This memo records a search for the pressure at which La2CoNi (R3m) reaches a mean nearest-neighbour distance of 2.613 Å, give or take 0.003 Å. All runs use PBE in Quantum ESPRESSO. The settings open to me are 0, 2, 4 and 6 GPa. Nothing in between can be run.

At 0 GPa the result is 2.664 Å.

The value so far is too high. Since pressure usually brings the atoms closer together, I moved to 4 GPa, which gave 2.627 Å.

A linear estimate from the last two points puts the target near 5.5 GPa. I ran the closest setting, 6 GPa, and got 2.612 Å.

This value is acceptable, and I stopped the search.